The aim is to find the biaxial strain in the (001) plane at which the strain normal to the plane of KTaO3 (cubic perovskite) reaches 0.79 %, within 0.07 %. This is determined with PBE calculations in VASP 6.6.1. Runs are available at -2, -1, +1 and +2 % and at no intermediate or further settings.

Starting at -1 %, the calculated value is 0.37 %.

Because a crystal that is stretched in a plane usually gets thinner across it, a value that is too low indicates which side to search. The next setting was -2 %, and the result was 0.76 %. This meets the target within the tolerance. The search stops here, with two runs made in total.